Search for a given density among crystals that contain oxygen

For 16 crystals that contain oxygen, the density is calculated successively with r2SCAN in the unnamed code until one is found with a value of 5.811 g/cm³, within 0.200 g/cm³.

Each candidate's mean atomic mass has been determined previously and is shown below.

| candidate | structure | mean atomic mass (u) |
|---|---|---|
| MgCd2NiO4 | P3m1 | 46.5 |
| Ba2TiMoO6 | Fm-3m | 51.4 |
| Al4O5 | Cmcm | 20.9 |
| MgSnB2O6 | R-3 | 26.1 |
| LiHO | R3m | 8.0 |
| Lu2SO2 | Ima2 | 82.8 |
| Ti2GeSnO8 | Immm | 34.6 |
| ScAl2InO6 | P-3m1 | 31.0 |
| K2TaNbO6 | I4mm | 44.8 |
| Na2La2Ti3O10 | I4/mmm | 36.9 |
| Cu2PbO2 | I4_1/amd | 73.3 |
| Ca2Ga2O5 | Ima2 | 33.3 |
| ZrHf2SnO8 | Pmm2 | 57.9 |
| BiIO | Pnma | 117.3 |
| Sr2NbGaO6 | Fm-3m | 43.4 |
| NaMgPO3 | Cmcm | 21.0 |

In crystals that contain oxygen, a higher mean atomic mass has usually been associated with a higher density. This observation, limited to crystals that contain oxygen, guides the order in which candidates are examined.

The search begins with MgSnB2O6, for which the calculation gives 4.515 g/cm³.

This result is too low, so a crystal with a higher mean atomic mass is taken next: K2TaNbO6, whose mean atomic mass is 44.8 u. It gives 5.798 g/cm³.

The result matches the target of 5.811 g/cm³, so this crystal is the one sought, found after two runs.